Search for a density target among crystals that contain caesium

Among 14 crystals that contain caesium, a crystal is sought whose density is 2.8 g/cm³ ± 0.1 g/cm³. Candidates are calculated one by one with PET-MAD-S 1.6 in UPET 0.3.1.

For every candidate the mean atomic mass is available in advance:

| candidate | mean atomic mass (u) |
|---|---|
| CsYHgSe3 (Cmcm) | 109.89 |
| CsLaSi4 (Pmmm) | 64.03 |
| CsLiCrO4 (F-43m) | 36.55 |
| CsKF2 (P4/mmm) | 52.50 |
| CsNaTe (P4/nmm) | 94.50 |
| Cs2IBr (P4/mmm) | 118.16 |
| Cs2Pt3S4 (Fmmm) | 108.81 |
| Cs2CuPdF6 (Fm-3m) | 54.98 |
| Cs2K2Ag2BiSb (Pm) | 111.31 |
| Cs2PdCl4 (P4/mmm) | 73.43 |
| Cs2PbCl6 (Fm-3m) | 76.19 |
| CsPbIBrCl (Pmmm) | 116.47 |
| Cs2HfCl6 (Fm-3m) | 73.00 |
| CsAlH4 (Cmc2_1) | 27.32 |

Among crystals that contain caesium, a higher mean atomic mass has in earlier results mostly gone with a higher density. The choice of candidates follows this rule.

1. Run 1: CsLiCrO4, 3.2 g/cm³.
2. Since the value lies above the target, CsAlH4 is chosen for its lower mean atomic mass of 27.32 u. It yields 2.8 g/cm³.

The tolerance is met, and this crystal is the one looked for. The search took two runs.